Screening of crystals that contain cadmium for a target formation energy

Among 12 crystals that contain cadmium, one with a formation energy of -1.269 eV/atom, within 0.040 eV/atom, is sought. The formation energy is calculated for one candidate at a time at the rev-vdW-DF2 level with VASP 6.6.1. The following table gives the mean atomic mass of each candidate, which is known in advance.

| candidate | structure | mean atomic mass (u) |
|---|---|---|
| BeCdH2F2 | Cmmm | 27 |
| CdSnTeS | Amm2 | 98 |
| Cd3SO6 | P2_1/m | 47 |
| Mg2CdGeO4 | Cm | 37 |
| Cd8Te2Se3S3 | P4mm | 93 |
| CdSn3Se4 | P4mm | 98 |
| CdSnO2 | P2_1/m | 66 |
| CdFeCl4 | C2/m | 52 |
| CdSnTe2 | P4mm | 122 |
| Cd3Sn5O8 | Fmm2 | 66 |
| CdHgH2F2 | Cmmm | 59 |
| CdSn3S4 | P4mm | 75 |

In previous results for crystals that contain cadmium, the mean atomic mass and the formation energy tend to rise together, so a higher mean atomic mass is taken to indicate a higher formation energy when candidates are selected.

Calculation of the first candidate, CdSnTeS, gives -0.357 eV/atom. As the result is too high, Cd3SO6 is calculated next, its mean atomic mass of 47 u being lower. It yields -1.295 eV/atom. This crystal is therefore the one sought, and the search was ended after two runs.